Target lattice parameter c of NbPSe (Immm): scan over share of Se replaced by S

This search looked for the share of Se replaced by S at which NbPSe (Immm) had a lattice parameter c of 3.4207 Å, within 0.0020 Å. All runs used PBEsol in the unnamed code. Runs could be carried out only at 0, 25, 50, 75 and 100 %.

The first run, at 25 %, gave 3.4282 Å.

The value was above the target. Since a single run gave no direction, we tried 75 % next, which gave 3.4121 Å.

From the last two runs, a linear estimate placed the target near 48 %. We used the closest available setting, 50 %, and obtained 3.4210 Å.

This met the requirement, and no further runs were made.